**Selection from films with (110) faces that contain oxygen by band gap**

Using r2SCAN in the unnamed code, we calculate the band gap of 16 films with (110) faces that contain oxygen in sequence until one reaches 5.07 eV within 0.20 eV.

The candidates and their mean nearest-neighbour distance, as obtained in earlier calculations, are:

```
candidate       crystal structure                    film  mean nearest-neighbour distance (Å)
LuVO4(110)               I4_1/amd                   7.5 Å                                 1.79
RuO2(110)                    Pa-3                   5.1 Å                                 1.88
BeO(110)                 P4_2/mnm                  11.4 Å                                 1.58
AlWO4(110)                   C2/m                   9.7 Å                                 1.86
ZrO2(110)                  P2_1/c                  10.9 Å                                 2.04
YPO4(110)                I4_1/amd                   4.9 Å                                 1.66
Ti3Pb2O8(110)                C2/m                  10.6 Å                                 1.94
ZnCdO2(110)                P4/mmm                  11.5 Å                                 2.18
In2Ge2O7(110)                C2/m                  10.5 Å                                 1.82
SrZn2CdO4(110)                  –  9 Å, Sr at the surface                                 2.15
MnZn2CdO4(110)                  –  9 Å, Mn at the surface                                 2.11
WSiO4(110)                 I4_1md                   4.3 Å                                 1.72
MgSiO3(110)                  Cmcm                   7.7 Å                                 1.76
Sr2SnO4(110)                 Cmce                   5.2 Å                                 2.12
ZrTiO4(110)                  C2/m                   3.7 Å                                 1.86
SnO2(110)                    Pbcn                   3.7 Å                                 1.97
```

The choice of the next candidate follows a trend seen in earlier results for films with (110) faces that contain oxygen: a larger mean nearest-neighbour distance mostly accompanies a smaller band gap.

We start with LuVO4(110), which gives 3.02 eV.

This is too low, so a crystal with a smaller mean nearest-neighbour distance follows: BeO(110), with 1.58 Å. It gives 6.12 eV.

A straight line through the last two results puts the target at a mean nearest-neighbour distance of about 1.65 Å. Of the remaining candidates, YPO4(110) comes nearest (1.66 Å) and gives 5.09 eV.

The search concludes with this crystal, which matches the target.